**Screening crystals of space group I-4m2 for a target longitudinal speed of sound**

Among 11 crystals of space group I-4m2, the aim is to find one with a longitudinal speed of sound of 7.54 km/s, within 0.20 km/s. The longitudinal speed of sound is calculated with PBE in VASP 6.6.1, one candidate at a time.

Previous calculations have determined the mean nearest-neighbour distance of all candidates. The table gives these results.

| candidate | mean nearest-neighbour distance (Å) |
|---|---|
| ZnCd2S3 | 2.4722 |
| TiSnO4 | 2.0042 |
| CdHg4Te5 | 2.8781 |
| AlGa2N3 | 1.9375 |
| ZrFePdSi2 | 2.4608 |
| AlGa4P5 | 2.3831 |
| AlGa2Sb3 | 2.6935 |
| Zr2TiSiO8 | 1.7967 |
| ScTaO4 | 2.0063 |
| AlGa2As3 | 2.4845 |
| AlGa2P3 | 2.3824 |

In crystals of space group I-4m2, the longitudinal speed of sound and the mean nearest-neighbour distance have mostly varied in opposite directions in earlier results. The search relies on this tendency when choosing candidates.

The calculation begins with AlGa2Sb3 and yields 4.17 km/s. Too low a value calls for a smaller mean nearest-neighbour distance. The candidate AlGa2N3, with 1.9375 Å, is calculated next and gives 7.97 km/s. Fitting a straight line through the last two results points to a mean nearest-neighbour distance of about 2.0230 Å. ScTaO4 is the closest candidate left, at 2.0063 Å, and gives 6.37 km/s. The target lies above this value. The next crystal should have a smaller mean nearest-neighbour distance, and TiSnO4, at 2.0042 Å, is chosen. Its result is 6.81 km/s. The search ends without a match. The results so far and the rule that guided the search put the mean nearest-neighbour distance of the wanted crystal between 1.9375 Å and 2.0042 Å. None of the untried candidates falls in that range. The closest result was that of AlGa2N3, at 7.97 km/s.